Search among crystals that contain ruthenium for a specified net spin moment per atom

Which of 14 crystals that contain ruthenium has a net spin moment per atom of 0.86 μB, to within 0.03 μB? Candidates are calculated one after another with r2SCAN in VASP 6.6.1. The calculations start from structures that had already been relaxed at the PBEsol level. Previous calculations give the following values of the density of states near the Fermi level for the candidates.

| candidate | structure | DOS within 0.2 eV of the Fermi level (states/eV per atom) |
|---|---|---|
| FeRuBi2O6 | C2/m | 0.34 |
| CoNiRu | Pmm2 | 1.02 |
| LaRu2BiO6 | R32 | 0.43 |
| Mn6PtRuC2 | P4/mmm | 0.72 |
| RuGePb2O6 | I4/m | 0.34 |
| RuBiO3 | cubic perovskite | 0.57 |
| FeRuSb2O6 | R3 | 0.46 |
| ScFe2RuO6 | R3 | 0.33 |
| TaCoAgRu | Pmmm | 0.35 |
| La2ScRuO6 | P4/mmm | 0.20 |
| Ba2TiRuO6 | P4/mmm | 0.14 |
| SrCaTaRuO6 | F-43m | 0.28 |
| InRuF4 | P-43m | 0.97 |
| LaGdRu4Si4 | Cmmm | 0.47 |

Earlier results for crystals that contain ruthenium show that those with a higher density of states near the Fermi level mostly have a larger net spin moment per atom. This trend guides the choice of the next candidate. The first candidate is InRuF4, whose net spin moment per atom comes out as 0.58 μB. This lies below the target. With its higher density of states near the Fermi level of 1.02 states/eV per atom, CoNiRu is calculated next and gives 0.86 μB. This crystal therefore meets the target of 0.86 μB within the tolerance and is the one sought.